Using PBE+D3(BJ) in the unnamed plane-wave code, we calculate the minimum direct gap of 12 crystals of three elements one at a time until one lies within 0.07 eV of 0.77 eV.

For guidance we use the mean atomic mass, which is known for all candidates:

| candidate | structure | mean atomic mass (u) |
|---|---|---|
| GaInSe2 | P-6m2 | 85.62 |
| AlBN2 | P-6m2 | 16.45 |
| WMoS4 | Pmma | 68.01 |
| Sc2I3Br3 | R3 | 88.79 |
| W2TeS3 | P3m1 | 98.58 |
| ZnSnO2 | P2_1/m | 54.02 |
| W2Se3S | P3m1 | 106.11 |
| Zr3TiSe8 | Pmm2 | 79.44 |
| AuBiBr4 | Cmmm | 120.93 |
| InBiSe3 | R3m | 112.14 |
| WMo3S8 | Pmm2 | 60.68 |
| Al4Se3S | P3m1 | 47.11 |

The search is guided by earlier results for crystals of three elements: where the mean atomic mass is higher, the minimum direct gap is mostly smaller. Starting with WMo3S8, we get 1.42 eV. We need a lower value and therefore a higher mean atomic mass. The next candidate, Sc2I3Br3 (88.79 u), yields 2.34 eV. The rule of thumb fails for Sc2I3Br3, whose result moved away from the target. Since the mean atomic mass is not the only factor, we keep searching. Since the value is above the target, the next choice is AuBiBr4, whose mean atomic mass is higher at 120.93 u. The result is 0.53 eV. The last two results, joined by a straight line, point to a mean atomic mass near 116.67 u. Running InBiSe3, whose mean atomic mass of 112.14 u is the nearest among those left, gives 0.77 eV. The search ends with this crystal, which meets the target after four runs.